The goal was to identify which of 13 crystals of three elements has an effective hole mass of 1.446 mₑ to within 0.050 mₑ. For this purpose, the effective hole mass was calculated with HSE06 in VASP, one candidate after another. Earlier calculations provide the band gap for each candidate, and these values are collected in the following table.

| candidate | structure | band gap (eV) |
|---|---|---|
| Ca3SnSe4 | Pm-3m | 0.4 |
| NaGaSe2 | I-42d | 2.8 |
| CdAg2I4 | I-42m | 2.9 |
| HgPbTe2 | P-4m2 | 0.5 |
| MgPbP2 | I-42d | 1.1 |
| Sr2TiO4 | I4/mmm | 3.5 |
| AlCuTe2 | I-42d | 2.2 |
| ScAlO3 | R3c | 6.7 |
| InPF6 | R-3 | 6.0 |
| AlAuS2 | R-3m | 2.5 |
| BeGeAs2 | I-42d | 1.3 |
| ZnGeN2 | R-3m | 2.1 |
| CsZnSb | P-6m2 | 1.1 |

Since earlier results for crystals of three elements show that a larger effective hole mass is mostly found where the band gap is larger, the search was directed accordingly. The search started with NaGaSe2, whose effective hole mass comes out as 0.531 mₑ. This is below the target, so we turned to a crystal with a larger band gap, namely Sr2TiO4 (3.5 eV), which gives 1.446 mₑ. With agreement within the tolerance, this crystal is the one sought, found after two runs.